This report covers a search among 14 crystals of three elements for a density of 3.4 g/cm³ within 0.3 g/cm³. Each candidate is calculated separately with revPBE in SIESTA. Values of mean atomic mass, available for all candidates, are given in the following table.

| candidate | structure | mean atomic mass (u) |
|---|---|---|
| Sc2AlN3 | Cmc2_1 | 26.5 |
| NbVS4 | Cmmm | 45.3 |
| Ni2AuBi | Heusler | 130.8 |
| Zr2SN2 | Immm | 48.5 |
| LuAlO3 | P6_3/mmc | 50.0 |
| Al2NiCu | P4/mmm | 44.1 |
| TaVC | P3m1 | 81.3 |
| Hf3SiO8 | P-43m | 57.6 |
| Ta2NbC3 | P-6 | 81.8 |
| TiPbS3 | cubic perovskite | 70.2 |
| AlGa3O6 | R3 | 33.2 |
| Zr3HfO8 | R-3m | 48.3 |
| ZrSiC2 | P6_3mc | 35.8 |
| MgTiO3 | R-3 | 24.0 |

The choice of candidates follows a trend seen earlier for crystals of three elements. Where the mean atomic mass is higher, the density is mostly higher as well.

The first candidate is Zr2SN2. Its density comes out as 4.6 g/cm³. The result is too high. ZrSiC2, with a lower mean atomic mass (35.8 u), follows and gives 4.4 g/cm³. Above target. The next candidate, Sc2AlN3, has a lower mean atomic mass of 26.5 u and returns 3.5 g/cm³. The search ends here with this crystal. Total: three runs.